### Finding the share of Pd replaced by Co that gives Pd (fcc) a target density

This section searches for the share of Pd replaced by Co at which Pd (fcc) has a density of 10.814 g/cm³, within 0.100 g/cm³. The runs use PBE in Quantum ESPRESSO 7.5. At present, the runs are limited to 0, 25, 50, 75 and 100 %.

Starting at 0 % gives a value of 11.504 g/cm³. Starting from an end of the range produced a value that was too high, so all remaining candidates lie on one side. Next in line is 50 %, with a result of 10.269 g/cm³. The last two runs, joined by a straight line, point to about 28 %. The nearest setting available is 25 %, and it gives 10.844 g/cm³. This is within the tolerance, so the search ends here.